Among 10 crystals of two elements, one is sought whose effective hole mass is 0.325 mₑ within 0.050 mₑ. Calculations with r2SCAN in GPAW are run on one candidate after another. Relaxation of the structures was done separately, with PBEsol. From earlier calculations, we already know the band gap of every candidate. The table lists them.

```json
[
  {"candidate": "CdS", "structure": "P6_3mc", "band gap (eV)": 1.604},
  {"candidate": "Li3Bi", "structure": "Fm-3m", "band gap (eV)": 0.781},
  {"candidate": "BeO", "structure": "wurtzite", "band gap (eV)": 8.498},
  {"candidate": "AlSb", "structure": "zinc blende", "band gap (eV)": 1.517},
  {"candidate": "PtAs2", "structure": "Pa-3", "band gap (eV)": 0.418},
  {"candidate": "SnF2", "structure": "P2_12_12_1", "band gap (eV)": 3.598},
  {"candidate": "AlN", "structure": "wurtzite", "band gap (eV)": 4.906},
  {"candidate": "OsAs2", "structure": "Pnnm", "band gap (eV)": 0.819},
  {"candidate": "Al2O3", "structure": "R-3c", "band gap (eV)": 7.019},
  {"candidate": "CaCl2", "structure": "Pnnm", "band gap (eV)": 6.049}
]
```

For crystals of two elements, the band gap and the effective hole mass have mostly risen together in earlier results. So we pick candidates with that in mind. For CaCl2, the first candidate, the calculation gives 3.144 mₑ. The last result sits above the target. Next comes PtAs2, with its smaller band gap of 0.418 eV, and it gives 0.200 mₑ. The linear estimate is a band gap of about 0.657 eV. Li3Bi, whose band gap is 0.781 eV, comes nearest and gives 0.239 mₑ. The value falls short, so we pick OsAs2, with a larger band gap of 0.819 eV. Its result is 1.075 mₑ. The search stops here without a match. Going by the results so far and the rule behind the search, the crystal we want should have a band gap between 0.781 eV and 0.819 eV, but none of the untried candidates falls in that range. The closest result was for Li3Bi, at 0.239 mₑ.